I searched 9 crystals of three elements for a maximum zone-centre phonon frequency without LO shift of 580.95 cm⁻¹, with a tolerance of 60.00 cm⁻¹, calculating one candidate at a time with PBEsol in Quantum ESPRESSO.

Here is the volume per atom for each candidate, taken from earlier calculations:

```
candidate         structure  volume per atom (Å³)
NaCO2                P2_1/c                 11.92
KBaF3      cubic perovskite                 19.80
Mg2FeH6               Fm-3m                  7.08
Mg2CdAg             Heusler                 18.86
Na3LiI4               P-43m                 40.64
SiSn3C4               P-43m                 14.31
Zn2BrCl3              P-6m2                 24.36
SrCd2As2              P-3m1                 25.09
LiNbO3                  R3c                 10.52
```

Among crystals of three elements, a larger volume per atom has mostly gone with a lower maximum zone-centre phonon frequency without LO shift in earlier results. I relied on that when picking candidates.

First I calculated LiNbO3 and got 876.79 cm⁻¹.

This is too high, so a crystal with a larger volume per atom is next: SiSn3C4, with 14.31 Å³. It gives 694.18 cm⁻¹.

The straight line through the last two points hits the target around a volume per atom of 16.66 Å³. Mg2CdAg is closest among the rest, with 18.86 Å³, and gives 225.90 cm⁻¹.

I'm wrapping this up after three runs without finding a suitable crystal. The results and the search rule both put the volume per atom I need between 14.31 Å³ and 18.86 Å³, with 580.95 cm⁻¹ as the goal. Of the remaining candidates, none lies in that interval. The best I have is SiSn3C4, which came out at 694.18 cm⁻¹.